## Finding the pressure that gives CaAl2SnO6 (R32) a chosen band gap

Which pressure gives CaAl2SnO6 (R32) a band gap of 1.83 eV? A deviation of up to 0.01 eV is accepted. The band gap is calculated with r2SCAN in GPAW. Runs are possible only at 0, 5, 10 and 15 GPa.

We start at 0 GPa and get 1.70 eV. The result is too low, and the first run sat at the edge of the range. So only one direction is left. Running 5 GPa gives 1.77 eV. By a linear estimate, the target lies at about 9.3 GPa. The closest available setting is 10 GPa, and it gives 1.83 eV. Close enough to the target of 1.83 eV. The search ends after three runs.